Finding the strain along [0001] under uniaxial stress that gives NaAuTe (P6_3/mmc) the wanted volume per atom

At which strain along [0001] under uniaxial stress does the volume per atom of NaAuTe (P6_3/mmc) reach 27.67 Å³, within 0.02 Å³? We answer this with PBE calculations in GPAW 26.7.0. Only -1, -0.5, 0, +0.5 and +1 % are available as settings for the runs.

We begin with +0.5 %, which gives 27.91 Å³. With the value too high, we turn to 0 %, because stretching a crystal usually gives it more volume. This run gives 27.79 Å³. From the last two runs, a linear estimate gives about -0.50 %. The nearest setting we can use is -0.5 %, and it gives 27.66 Å³. We reach the target with -0.5 %, which gives 27.66 Å³.